### The formation energy of crystals that contain lutetium: a targeted search

The question addressed here is which of 8 crystals that contain lutetium reaches a formation energy of −3.29 eV/atom, allowing a deviation of 0.10 eV/atom. Candidates were calculated singly with OFR2 in VASP.

The volume per atom of each candidate is known from earlier calculations and is listed in the table below.

```
candidate           volume per atom (Å³)
Lu2GeTe (I-42d)                     34.5
Lu2SnTe (I-42d)                     38.1
Lu4GeSnTe2 (I-4)                    36.5
LaLuAl2O6 (P4/mmm)                  10.2
LuTe (WC type)                      26.8
LuPd2Sn (Heusler)                   18.2
LuAl2BiO6 (P4/mmm)                  10.2
LuYAl2O6 (P4/mmm)                    9.8
```

For crystals that contain lutetium, earlier results indicate that the formation energy is mostly higher where the volume per atom is larger. The choice of candidates follows this tendency.

For Lu4GeSnTe2, the first candidate, the calculated formation energy is −0.53 eV/atom. To lower the result, a candidate with a smaller volume per atom is needed. LuYAl2O6, at 9.8 Å³, gives −3.26 eV/atom. This crystal meets the target within the tolerance and is the one sought.